A screen of crystals of three elements for a given volume per atom

We search among 10 crystals of three elements for one with a volume per atom of 16.514 Å³. A difference of 0.600 Å³ is allowed. Each candidate is calculated in turn with PBE in VASP. The mean atomic mass is already known for every candidate. The table lists it.

<table>
<tr><th>candidate</th><th>structure</th><th>mean atomic mass (u)</th></tr>
<tr><td>Zn2TeS</td><td>P-4m2</td><td>72.6</td></tr>
<tr><td>Al2TeO6</td><td>Cmmm</td><td>30.8</td></tr>
<tr><td>Ta7Mn3B8</td><td>P6/mmm</td><td>84.3</td></tr>
<tr><td>Al2GaN3</td><td>P-3m1</td><td>27.6</td></tr>
<tr><td>Ga3InAs4</td><td>R3m</td><td>78.0</td></tr>
<tr><td>MnAl4Pt</td><td>I4/mmm</td><td>59.7</td></tr>
<tr><td>ZrHfSi4</td><td>F222</td><td>63.7</td></tr>
<tr><td>LiNdHg2</td><td>Heusler</td><td>138.1</td></tr>
<tr><td>TiTaW</td><td>P3m1</td><td>137.6</td></tr>
<tr><td>Cr3MoO8</td><td>Cmmm</td><td>31.7</td></tr>
</table>

We choose the next candidate with a rule from earlier results. For crystals of three elements, the volume per atom is mostly larger when the mean atomic mass is higher. We begin with Al2GaN3 and obtain 8.864 Å³. This is too low. So we pick a crystal with a higher mean atomic mass: Ga3InAs4, with 78.0 u. It gives 25.229 Å³. Linear estimate puts the mean atomic mass at about 51.2 u, so MnAl4Pt (59.7 u) is next. It gives 16.770 Å³. With this crystal the search is complete.